### Which of the crystals that contain zinc has the wanted minimum direct gap

We search 14 crystals that contain zinc for a minimum direct gap of 0.568 eV, within 0.100 eV, calculating one candidate at a time with LDA in Quantum ESPRESSO 7.5. The geometries come from an earlier relaxation with PBE. Below, the mean atomic mass is listed for each candidate. These values are already known.

| candidate | mean atomic mass (u) |
|---|---|
| Ca2ZnO3 (Immm) | 32 |
| MgZnAl4O8 (F-43m) | 23 |
| Zn2Cd2Te3Se (R3m) | 102 |
| ZnPb2S3 (P3m1) | 96 |
| MgZnO2 (P3m1) | 30 |
| ZnSiN2 (R-3m) | 30 |
| Mg2ZnS3 (P3m1) | 35 |
| Zn3Be3Se2S4 (Cm) | 42 |
| MgZnO2 (R3m) | 30 |
| ZnPbTeSe (R3m) | 120 |
| Zn5TeSe2S2 (I-4m2) | 68 |
| Cs2ZrZn3F12 (R-3m) | 43 |
| MgZn3O4 (Pm) | 36 |
| Zn8Te3Se3S2 (Pm) | 75 |

The choice of candidate follows a pattern seen earlier for crystals that contain zinc. Where the mean atomic mass is higher, the minimum direct gap is mostly smaller. First comes MgZnO2 (P3m1), whose minimum direct gap is 1.667 eV. The result is above the target. We turn to Zn5TeSe2S2, whose mean atomic mass is higher at 68 u, and obtain 0.773 eV. The last two results, joined by a straight line, reach the target at a mean atomic mass of about 77 u. Next comes Zn8Te3Se3S2, the closest left at 75 u, which gives 0.261 eV. No crystal meeting the condition was found in three runs. Taken together with the guiding rule, the results narrow the wanted mean atomic mass to the interval between 68 u and 75 u. The untried candidates all lie outside it, so the search ends. The closest value obtained was 0.773 eV, for Zn5TeSe2S2.